The target is a density of 8.01 g/cm³ for LuYO3 (P3m1), within 0.01 g/cm³, and the variable to adjust is the biaxial strain in the (0001) plane. Each run was a calculation with PBEsol in VASP 6.6.1. In practice, runs were possible at the following settings and no others: -1, 0, +1 and +2 %.

A first run was made at 0 %, and the result is 8.15 g/cm³. It is known that stretching a crystal usually lowers its density. As the result up to this point was too high, this pointed towards +1 %, which gave 8.08 g/cm³. A straight line through the last two runs reaches the target at about +2.0 %. The nearest available setting is +2 %, which gives 8.01 g/cm³. As this falls within the tolerance, no further runs were needed.